# Films that contain chlorine: search by ionisation energy

Which of the 10 films that contain chlorine has an ionisation energy of 5.040 eV, to within 0.070 eV? Calculations with PBEsol in GPAW answer this, taking one candidate at a time. All calculations use structures previously relaxed with PBE. For each candidate, the band gap is available from earlier calculations. The values are these:

```
candidate        crystal structure                     film  band gap (eV)
LiAg3Cl4(100)                 C2/m                    6.4 Å           1.94
Tl2Ag2AsCl(100)             Pmn2_1                    4.6 Å           1.23
TlCl(001)                rock salt                    9.8 Å           2.73
Cd2P3Cl(001)                  C2/c                    3.8 Å           1.57
CuCl(10-10)               wurtzite                   10.0 Å           1.16
CsClO3(100)                 Pmn2_1                    6.6 Å           5.24
CsRbICl(11-20)                 R3m                    7.7 Å           3.36
Li4BrCl3(10-10)                  –  14 Å, Br at the surface           4.72
KCl(110)                 CsCl type                   16.3 Å           4.23
Cs2PbCl6(110)                Fm-3m                    7.7 Å           1.62
```

The choice is guided by earlier results for films that contain chlorine, in which a larger band gap was mostly accompanied by a higher ionisation energy.

Starting with TlCl(001), the calculated ionisation energy is 5.612 eV. The result exceeds the target. The next candidate has a smaller band gap: Cs2PbCl6(110) (1.62 eV), giving 7.287 eV. The result for Cs2PbCl6(110) does not follow the rule of thumb and moves away from the target. The band gap alone does not govern the outcome. The search continues. Since the value lies above the target, CuCl(10-10) is chosen for its smaller band gap of 1.16 eV. It yields 4.954 eV. A linear estimate gives about 1.18 eV for the band gap required. Among the candidates not yet calculated, Tl2Ag2AsCl(100) is closest at 1.23 eV. Its result is 4.633 eV. Deviation: the result for Tl2Ag2AsCl(100) lies further from the target, although its band gap suggested otherwise. The band gap is not decisive by itself. The search is continued. Since the value lies below the target, Cd2P3Cl(001) is chosen for its larger band gap of 1.57 eV. It yields 5.001 eV. The tolerance is met, and this crystal is the one looked for. The search took five runs.